Finding the biaxial strain in the (001) plane that gives Ti3SiO8 (P2/m) a chosen minimum direct gap

For Ti3SiO8 (P2/m), we look for the biaxial strain in the (001) plane that gives a minimum direct gap of 1.472 eV, to within 0.010 eV. Each run is a PBEsol calculation in ABINIT. We can carry out runs at -3.6, -2.4, -1.2 and 0 % and at no other settings.

The first run, at -1.2 %, gives 1.510 eV.
The value is too high, but from one run we cannot tell the direction. So we try -2.4 %, which gives 1.595 eV.
The last step went the wrong way, so we turn to 0 %, on the other side. This gives 1.476 eV.
This meets the tolerance, and no further runs are needed.